This memo tracks a search on MgZn2CdO4 (P3m1). The biaxial strain in the (11-20) plane is varied until the density is 5.00 g/cm³ within 0.01 g/cm³. All runs use SevenNet-l3i5 in SevenNet. The calculations cover 0, +0.75, +1.5 and +2.25 %. No other settings are available.

Start at +0.75 %. Result: 5.08 g/cm³.

Current result: too high. From physics, stretching a crystal usually lowers its density. So the search moves to +2.25 %. Result: 5.01 g/cm³.

The result is close enough to 5.00 g/cm³. The search ends here, after two runs.